Here we search 13 crystals that contain oxygen for an effective electron mass of 0.410 mₑ, to within 0.020 mₑ. Each candidate is calculated in turn with LDA, using SIESTA. Before these calculations, the crystal structures were relaxed with PBEsol.

Earlier calculations already give the minimum direct gap of each candidate:

```
candidate,structure,minimum direct gap (eV)
AlGaHgO4,R3m,0.6
Sr2ZrHfO6,P4mm,3.6
TaPb2BiO6,Amm2,1.8
HfSn2O6,P-3m1,2.2
Sr2NbBiO6,I4/m,2.1
Sr2TiPbO6,I4/m,1.6
ScInSi2O7,C2,3.5
SrCO3,Pnma,4.3
ZrHf3O8,Amm2,4.3
Sr2NbGaO6,P4/mmm,1.4
Ba4NaBi3O,I4/mcm,0.7
Mg5ZnO6,Cm,3.0
GeSn3O8,Pmmm,0.4
```

In earlier results for crystals that contain oxygen, a larger effective electron mass mostly came with a larger minimum direct gap, so the minimum direct gap serves as a guide. For the first candidate, TaPb2BiO6, the calculated effective electron mass is 0.513 mₑ. Too high, so the next pick has a smaller minimum direct gap. That is Sr2NbGaO6, at 1.4 eV, and it comes out at 0.390 mₑ. This crystal fits the target, and the search ends here.